The target is a mean nearest-neighbour distance of 2.688 Å, within 0.020 Å, and the candidates are 8 crystals of space group C2/m. Calculations with PBE in GPAW are run for one of them at a time. We already know the mean atomic mass of all candidates, as follows.

| candidate | mean atomic mass (u) |
|---|---|
| CsRbLi4Cl6 | 38 |
| NaTi2BiO6 | 42 |
| LiCu3Ru2S6 | 49 |
| MnFeNi2 | 57 |
| ZrGa6W | 87 |
| Cu2Pd5 | 94 |
| WMo6 | 109 |
| Sr6ZnRu2O12 | 47 |

We are guided by earlier results for crystals of space group C2/m, in which those with a higher mean atomic mass mostly show a larger mean nearest-neighbour distance.

Our first choice is Sr6ZnRu2O12. The result is 2.120 Å. That is too low, so we turn to a crystal with a higher mean atomic mass: Cu2Pd5, whose mean atomic mass is 94 u. It gives 2.676 Å. This is the crystal we were looking for, and the search ends here.